The question here is which of 11 crystals that contain selenium has a maximum zone-centre phonon frequency without LO shift of 212.85 cm⁻¹, to within 10.00 cm⁻¹. I calculated the maximum zone-centre phonon frequency without LO shift of the candidates one after another with PBE, using VASP.

For all candidates the mean atomic mass is available beforehand. I list it in the following table.

| candidate | mean atomic mass (u) |
|---|---|
| Na3NbSe4 (I-43m) | 59.72 |
| LiPSe2 (Cm) | 48.96 |
| MgZnSeS (P3m1) | 50.18 |
| KGdSeO (R3m) | 72.83 |
| ScBiSeO2 (I4mm) | 72.98 |
| Hg2SeS (P-4m2) | 128.05 |
| CsAuSe (Cmcm) | 136.28 |
| Li6Se2ICl (P4/mmm) | 36.19 |
| Mg3Se2S (I-4m2) | 43.82 |
| MgZnSe2 (R-3m) | 61.91 |
| MgZnSeS (Pmm2) | 50.18 |

For crystals that contain selenium, previous results indicate that the maximum zone-centre phonon frequency without LO shift is mostly lower when the mean atomic mass is higher. This guided my selection.

I started the search with Na3NbSe4, whose maximum zone-centre phonon frequency without LO shift came out as 289.48 cm⁻¹.

Since the result is above the target, the next candidate was ScBiSeO2, with a higher mean atomic mass of 72.98 u. This gave 493.81 cm⁻¹.

The result for ScBiSeO2 moved away from the target, contrary to the rule of thumb, so the mean atomic mass is evidently not all that matters. I continued the search nonetheless. Since the result is above the target, the next candidate was CsAuSe, with a higher mean atomic mass of 136.28 u. This gave 221.65 cm⁻¹.

This matches the target of 212.85 cm⁻¹ within the tolerance, so the search ended here after three runs.